### Looking among crystals of space group P-6m2 for one with the wanted density

The task is to pick out, from 15 crystals of space group P-6m2, a crystal whose density is 2.53 g/cm³ within 0.40 g/cm³. Each candidate is calculated in turn with r2SCAN, using VASP 6.6.1.

The mean atomic mass of each candidate is already known and is listed below.

\begin{tabular}{lr}
\hline
candidate & mean atomic mass (u) \\
\hline
AlBC & 16.60 \\
Co3Mo & 68.19 \\
VMoN2 & 43.73 \\
Cu2AgSn & 88.42 \\
TaVCO & 64.98 \\
Mg2PBr & 39.87 \\
HfTa3 & 180.33 \\
GaAlN2 & 31.18 \\
Ca3SiTe & 55.18 \\
TiW2CN2 & 75.93 \\
Zn2PBr & 60.41 \\
Rh3Ru7 & 101.62 \\
Lu4AsPSe3 & 115.85 \\
AlW6SiC4 & 100.51 \\
HfNbC2 & 73.85 \\
\hline
\end{tabular}

In earlier results for crystals of space group P-6m2, the ones with a higher mean atomic mass were mostly also the ones with a higher density, and that guided the order of the search. The first candidate was HfTa3, with a density of 15.55 g/cm³. That is too high, so the next candidate has a lower mean atomic mass: Ca3SiTe, with 55.18 u. It gave 3.02 g/cm³. From the two latest results, a straight line suggests a mean atomic mass of roughly 50.29 u. Among the remaining candidates, VMoN2 is closest with 43.73 u. Its result was 7.79 g/cm³. With VMoN2, the result went the wrong way, which shows that the mean atomic mass doesn't decide everything. I continued the search. Since the result is above the target, I moved to a lower mean atomic mass and took AlBC (16.60 u), which gave 2.89 g/cm³. That matches the target of 2.53 g/cm³ within the tolerance, so this is the crystal I was looking for. It took four runs to find it.